Search among crystals that contain potassium for a given band gap

Aim: find which of 11 crystals that contain potassium has a band gap of 7.0 eV, within 0.3 eV. The band gap is calculated with G0W0@PBE in VASP 6.6.1, one candidate at a time. The crystal structures were relaxed beforehand with PBEsol, a different method. The candidates, with their known mean atomic mass:

```
candidate   structure  mean atomic mass (u)
K2HF           P4/mmm                 24.55
K2AlF5         P4/mmm                 25.02
KSbF6           Fm-3m                 34.36
KNaTaNbO6        Pmmm                 43.19
KAlAgF5          Pmmm                 33.62
K2TaNbO6         P4mm                 44.80
RbK2TaO8          I-4                 39.38
KLiTa2O6         Pmm2                 50.39
KInBrCl          P4mm                 67.32
KLaZnH6          P3m1                 27.72
Rb2KAu3Sb2       R-3m                130.56
```

For crystals that contain potassium, earlier results link mean atomic mass and band gap. A higher mean atomic mass mostly comes with a smaller band gap. The choice below follows this.

1. First candidate: KInBrCl. Its band gap comes out at 4.0 eV.
2. Too low. So the next candidate has a lower mean atomic mass. This is RbK2TaO8, at 39.38 u. Result: 6.3 eV.
3. A straight line through the last two results puts the target at a mean atomic mass of about 30.88 u. Of the candidates left, KAlAgF5 comes nearest with 33.62 u, and it gives 6.9 eV.

This is the crystal we were looking for. No further candidate is needed.